This entry follows a search through 12 crystals of 5 elements for a formation energy of -0.1671 eV/atom, within 0.0300 eV/atom. Each candidate is calculated in turn with PBEsol, using the unnamed code. Earlier calculations have already provided the volume per atom for all candidates. They are:

| candidate | volume per atom (Å³) |
|---|---|
| In8Ge2Sb4SeS (Amm2) | 31.5 |
| AlGaIn2Sb3As (Cm) | 30.0 |
| Si4Ge3SnPb3C5 (Pm) | 17.8 |
| HfTi2Nb3C5N (Cm) | 10.8 |
| Ni2PdPtSi3Ge (Pm) | 13.6 |
| AlGa2InSbAs3 (Pm) | 25.4 |
| TiTaAl3Co6Ni (Pmm2) | 12.0 |
| Ga2CuAgTe2Se2 (C2) | 25.5 |
| Hf2TiCo3SiGe2 (Pm) | 14.0 |
| AlGaCu2Se2S2 (C2) | 19.7 |
| CaLiMg3B3N6 (R-3m) | 10.5 |
| Cd2Cu4Sn2Te7S (Cm) | 28.2 |

In earlier results for crystals of 5 elements, the ones with a larger volume per atom have mostly had a higher formation energy too. We use this to pick the next candidate.

Starting with Ni2PdPtSi3Ge, we get -0.5772 eV/atom. That is too low, so next comes a crystal with a larger volume per atom: AlGaCu2Se2S2, at 19.7 Å³. It gives -0.6223 eV/atom. The rule of thumb fails for AlGaCu2Se2S2, whose result is further from the target. So the volume per atom alone isn't enough, and the search continues. Since that is too low, we pick Cd2Cu4Sn2Te7S, whose volume per atom is larger at 28.2 Å³. Its result is -0.1860 eV/atom. That matches the target of -0.1671 eV/atom, so the search ends here.